Finding the pressure that gives Li2TaPO6 (P4/m) a chosen minimum direct gap

At which pressure does the minimum direct gap of Li2TaPO6 (P4/m) come to 2.81 eV, within 0.01 eV? Calculations with PBE in VASP answer this. Runs are available only at the following settings: 0, 2, 4 and 8 GPa.

The first run, at 0 GPa, gives 2.69 eV. The search started at one end of the range of settings. That first value was too low, so the search has to head the other way. Trying 2 GPa gives 2.75 eV. A linear estimate from the last two runs points to about 4.0 GPa. The run is made at 4 GPa, the nearest available setting, and yields 2.81 eV. The result lies within the tolerance, and the search is finished.